# On finding a specified formation energy among crystals that contain niobium

Calculations with PBEsol in VASP 6.6.1 are used to find, among 10 crystals that contain niobium, one with a formation energy of −0.3157 eV/atom within 0.0500 eV/atom. Each calculation treats a single candidate. For each candidate, the table below gives the volume per atom obtained in previous calculations.

| candidate | volume per atom (Å³) |
|---|---|
| ZrNbMo2N4 (Cmmm) | 10.490 |
| NbIr (Pmma) | 15.637 |
| Hf4NbCrN6 (P-3m1) | 10.679 |
| TaNbSbAs (Cm) | 18.860 |
| TaNbSiGe (Pmm2) | 16.103 |
| ZrNbH4 (R-3m) | 8.304 |
| Hf2Ta2NbCN4 (Cm) | 10.982 |
| NbAl10W (R-3) | 15.581 |
| NbV2N3 (P-6) | 9.888 |
| NbFeBi (half-Heusler) | 18.058 |

Within crystals that contain niobium, those with a larger volume per atom have in earlier results mostly shown a higher formation energy. The next candidate is chosen with this in mind. The first candidate is ZrNbH4, whose formation energy comes out as −0.4905 eV/atom. Too low a result calls for a larger volume per atom. The candidate NbV2N3, at 9.888 Å³, gives −1.2495 eV/atom. Contrary to expectation, the calculation for NbV2N3 moves the result away from the target. The volume per atom is therefore not decisive by itself. The search is continued. Since the value is too low, the search moves to a larger volume per atom and takes NbIr (15.637 Å³), which yields −0.5184 eV/atom. The last two results, connected by a straight line, point to a volume per atom of about 17.231 Å³. The next candidate is therefore NbFeBi, whose volume per atom of 18.058 Å³ is closest. Its result is −0.0209 eV/atom. By a linear estimate, the target corresponds to a volume per atom of about 16.623 Å³. The candidate nearest to this, TaNbSiGe at 16.103 Å³, yields −0.3231 eV/atom. Since this crystal matches the target of −0.3157 eV/atom, the search concludes with it.